# Which pressure yields the wanted band gap for ZnGa4CdO8 (F-43m)

Runs with PBEsol in ABINIT 10.8.3 search for the pressure that brings the band gap of ZnGa4CdO8 (F-43m) to 2.607 eV, within 0.030 eV. The available settings are 0, 5, 10 and 20 GPa, and nothing in between can be run.

A first calculation at 0 GPa returns 2.054 eV. Already at an end of the range, the first run gave a value that is too low. That leaves settings on one side only. Next is 10 GPa, which gives 2.352 eV.

A straight line through the last two runs reaches the target near 18.6 GPa. The nearest available setting is 20 GPa, which gives 2.603 eV. Close enough to 2.607 eV. The search stops after three runs.